Here is the question. At which share of Mn replaced by Fe does the density of MnCoP (P-62m) reach 7.490 g/cm³, within 0.010 g/cm³? We answer it with PBEsol calculations in VASP 6.6.1. Nothing between the listed points is computed. The available settings are 0, 33.3, 66.7 and 100 %.

We start at 66.7 %. The result is 7.584 g/cm³.

We are above the target. To learn which way to move, we run at 33.3 %. The result is 7.487 g/cm³.

This meets the target 7.490 g/cm³ within the tolerance. No more runs are needed.